Among 10 crystals of space group P-1, one was sought whose band gap came to 6.212 eV, to within 0.200 eV. The candidates were calculated one by one with PBE, using GPAW 26.7.0. The calculations started from structures that had already been relaxed with PBEsol.

Before the search, the mean atomic mass of every candidate was available. These values are listed in the table that follows.

| candidate | mean atomic mass (u) |
|---|---|
| SiGeSn2O8 | 38.8 |
| Ca2MgBi2H4O10 | 36.1 |
| Ca2MgSb2H4O10 | 26.9 |
| LiBeBO3 | 12.5 |
| Ca2MgP2H4O10 | 17.4 |
| Sn2Sb2Te5 | 124.3 |
| Y4Al2Si4SnPb | 70.7 |
| Zr2HfTiO8 | 44.7 |
| HfTaW2O8 | 71.3 |
| Ca2MgAs2H4O10 | 22.0 |

Among crystals of space group P-1, a higher mean atomic mass had mostly gone with a smaller band gap in earlier results. The choice of candidates followed this trend.

Starting with SiGeSn2O8, the calculation gave 1.611 eV. The result fell short of the target, and a candidate with a lower mean atomic mass was chosen, LiBeBO3 at 12.5 u. This gave 6.334 eV. This crystal was therefore the one sought, and the search ended after two runs.